The question for this part of the work was at what biaxial strain in the (001) plane the in-plane stress of Ti5NiPd2Si8 (Pm) comes to -5.506 GPa, within 0.500 GPa. We answered it with r2SCAN calculations in VASP. The set of settings we were able to run comprises -2, -1, +1 and +2 % and nothing else.

The first run, at -1 %, gave -2.519 GPa.

The value obtained so far was too high, and since more stretching needs more tensile stress, the search moved to -2 %, which gave -5.237 GPa.

The target of -5.506 GPa is therefore met at -2 %, where the value is -5.237 GPa, and two runs were needed to get there.